**Searching crystals of space group I4/mmm for a wanted phonon-limited resistivity at 300 K**

The task is to find, among 10 crystals of space group I4/mmm, a crystal whose phonon-limited resistivity at 300 K is 19.32 μΩ cm within 1.00 μΩ cm. The calculations use r2SCAN in the unnamed plane-wave code. They are done one candidate at a time. Previous calculations already give one property for each candidate. That property is the Drude plasma energy. The table shows it.

| candidate | Drude plasma energy (eV) |
|---|---|
| Nb2Mo3 | 7.159 |
| AuPt3 | 5.963 |
| ZrRu2Si2 | 5.146 |
| LaRu2Ge2 | 4.014 |
| Cu2Pd | 6.722 |
| HfH2 | 4.080 |
| CuPt2 | 6.805 |
| Hf3C2N | 5.787 |
| SrNi2Ge2 | 5.181 |
| Nb2Ru | 5.604 |

Earlier results on crystals of space group I4/mmm help here. Where the Drude plasma energy is higher, the phonon-limited resistivity at 300 K is mostly lower. The next candidate is chosen on this basis.

1. We start with HfH2. The result is 13.09 μΩ cm.
2. The result is too low. LaRu2Ge2 has a lower Drude plasma energy, namely 4.014 eV. It comes out at 19.43 μΩ cm.

This crystal is the one sought. The search took two runs.